Calculations with PBE in GPAW are used to find out at which strain along [100] under uniaxial stress the volume per atom of Si13Ge3 (Cm) equals 21.208 Å³, to within 0.030 Å³. No run can be made at settings other than -2, -1, 0, +1 and +2 %.

A first run is made at 0 %. It gives 21.078 Å³. The current result is too low. Since stretching a crystal usually gives it more volume, the next setting is chosen on the side that corrects this, which is +2 %. It gives 21.367 Å³.

A linear estimate from the last two results places the target near +0.9 %. The next run is therefore at +1 %, the closest setting available, and it gives 21.224 Å³. That is close enough to the target of 21.208 Å³, and the search stops after three runs.